WMoN2 (P-6m2): volume per atom against biaxial strain in the (0001) plane

For WMoN2 (P-6m2), the volume per atom is to be brought to 10.056 Å³ within 0.030 Å³ by choosing the biaxial strain in the (0001) plane. Runs use PBE in VASP. Calculations are limited to -2, -1, 0, +1 and +2 %.

First run at 0 %: the result is 10.312 Å³. So far the result is too high. It is known that stretching a crystal usually gives it more volume. The search therefore moves to −1 %, which gives 10.181 Å³. Drawing a straight line through the last two results puts the target near −2.0 %. At −2 %, the nearest available, the value is 10.041 Å³. This is close enough, and the search ends.

All runs described above, in the order they were made:

| strain (%) | volume per atom (Å³) |
|---|---|
| 0 | 10.312 |
| −1 | 10.181 |
| −2 | 10.041 |